Finding the share of W replaced by Mo that gives WSe3 (P4/ncc) a target band gap

We ask at which share of W replaced by Mo the band gap of WSe3 (P4/ncc) reaches 0.286 eV, within 0.006 eV, and answer with PBE+D3(BJ) calculations in GPAW. Runs are available at 0, 25, 50, 75 and 100 % and at no other setting.

The first run, at 100 %, gives 0.211 eV. With the first run at an end setting already too low, the search continues in the one direction left open. It tries 50 % and obtains 0.284 eV. This falls inside the tolerance, and no further run is needed.